### The formation energy of crystals that contain mercury and a search for a target value

Using LDA in GPAW, I calculate the formation energy of one candidate at a time until one of 10 crystals that contain mercury reaches 0.24 eV/atom, within 0.02 eV/atom.

From earlier calculations I already know the mean nearest-neighbour distance of each candidate:

| candidate | mean nearest-neighbour distance (Å) |
|---|---|
| TaHg3 (Cu3Au type) | 2.99 |
| HgZnTe2 (P6_3mc) | 2.64 |
| ZnHgS2 (R-3m) | 2.55 |
| ZnHgSe2 (P6_3mc) | 2.46 |
| Hg3PbF8 (Pm-3m) | 2.39 |
| HgSnS2 (P-4m2) | 2.59 |
| Cd2HgSeS2 (P3m1) | 2.52 |
| MgHg2Te3 (I-4m2) | 2.77 |
| ZnHgS2 (P3m1) | 2.36 |
| Zr3Nb3Hg2 (R32) | 2.73 |

Among crystals that contain mercury, a larger mean nearest-neighbour distance mostly goes with a higher formation energy, as earlier results show. This tells me which candidate to try.

I start with HgSnS2, whose formation energy comes out as −0.19 eV/atom. To bring the value up, I go to a crystal with a larger mean nearest-neighbour distance: Zr3Nb3Hg2 (2.73 Å). It gives −0.12 eV/atom. The value falls short of the target, so I move to MgHg2Te3, whose mean nearest-neighbour distance of 2.77 Å is larger. The calculation gives −0.38 eV/atom. For MgHg2Te3 the result went against the rule of thumb and away from the target. This tells me that more than the mean nearest-neighbour distance matters, and I go on with the search. To bring the value up, I go to a crystal with a larger mean nearest-neighbour distance: TaHg3 (2.99 Å). It gives 0.24 eV/atom. This candidate is the one I wanted, found after four runs.